## Searching among crystals that contain indium for a target maximum zone-centre phonon frequency without LO shift

For a set of 12 crystals that contain indium, the task is to find one with a maximum zone-centre phonon frequency without LO shift of 533.8 cm⁻¹, within 20.0 cm⁻¹. Candidates are calculated one by one with MACE-MPA-0 in MACE.

Earlier calculations give the following values of bulk modulus for the candidates.

```
candidate     structure  bulk modulus (GPa)
In3Ni2Ag           Cmmm               79.59
Ta3Nb3In2          Pmm2              115.03
Al2Ga2InSb5         R3m               47.79
In2CuSn2           C2/c               44.63
In6Sb3As2P           Cm               41.71
Ba10Al10InSn       Pmm2               30.12
GaIn5As3P3           Cm               61.97
Y3Sc4InN8            Pm              176.97
Sc4InN5            I4/m              184.01
AlInO3              R3c              167.23
In3As2P           I-4m2               58.00
Y2GaInN4           P2/m              145.08
```

For crystals that contain indium, earlier results show that a higher bulk modulus mostly goes with a higher maximum zone-centre phonon frequency without LO shift, and the choice of candidates followed this trend.

The first candidate is In3Ni2Ag, and its maximum zone-centre phonon frequency without LO shift comes out as 197.1 cm⁻¹. Because this is too low, we move to a higher bulk modulus and calculate Sc4InN5, whose bulk modulus is 184.01 GPa. This gives 533.0 cm⁻¹. This crystal is therefore the one the search was looking for.